### Screening crystals of space group Pm for a target density

The search covers 15 crystals of space group Pm for a density of 7.09 g/cm³ ± 0.20 g/cm³. Each candidate is calculated separately with PBEsol in VASP 6.6.1. Candidates and their mean atomic mass, known beforehand:

\begin{tabular}{lr}
\hline
candidate & mean atomic mass (u) \\
\hline
CoNi5Cu2 & 59.94 \\
Nb2VMoS8 & 49.10 \\
NiCu3Ag2Sn2 & 87.81 \\
In2B2AsPN2 & 48.15 \\
Cs2Rb2IN & 96.28 \\
In3Pt3Sn2 & 145.89 \\
Sc4Al3GaN8 & 27.66 \\
Co2Ni2SiGe3 & 60.15 \\
ZnAl6SiN8 & 22.96 \\
La3Y3Ta2O14 & 57.70 \\
CrCuSO & 40.90 \\
TaNbW2Te8 & 138.53 \\
Sc3GaIn2As2N8 & 43.51 \\
Ni8Si5Ge3 & 51.74 \\
Ni5PtSi4Ge2 & 62.18 \\
\hline
\end{tabular}

Earlier results for crystals of space group Pm mostly pair a higher mean atomic mass with a higher density. The next candidate is chosen on that basis.

The first candidate is CoNi5Cu2, with a density of 9.40 g/cm³.

To bring the value down, Sc4Al3GaN8 (mean atomic mass 27.66 u, so lower) is tried: 4.59 g/cm³.

A straight-line estimate gives a mean atomic mass of about 44.44 u. Of the remaining candidates, Sc3GaIn2As2N8 at 43.51 u is nearest. Result: 5.14 g/cm³.

The value is too low. La3Y3Ta2O14, whose mean atomic mass is higher at 57.70 u, gives 6.97 g/cm³.

This is close enough to 7.09 g/cm³. The crystal sought has been found after four runs.